Here is how I found the biaxial strain in the (111) plane at which Pd (fcc) has a volume per atom of 14.31 Å³, to within 0.02 Å³. All runs were done with AM05 in VASP. Runs are possible only at -1.5, -0.75, 0, +0.75 and +1.5 %, so that is the set of settings to choose from.

To begin with I tried 0 %, which gave 14.47 Å³.

The value so far was too high, and since stretching a crystal usually gives it more volume, the next setting had to lie on the side that corrects this. I chose -1.5 %, which gave 14.25 Å³.

Drawing a straight line through the last two results puts the target at roughly -1.09 %. The closest setting I could use was -0.75 %, and there the result was 14.36 Å³.

No setting reached the target in the end. -1.5 % and -0.75 % are neighbours among the available settings, and 14.31 Å³ lies between their results, yet neither result falls within the tolerance. The closer of the two is -0.75 %, with 14.36 Å³, and a straight line between them reaches the target at about -1.09 %.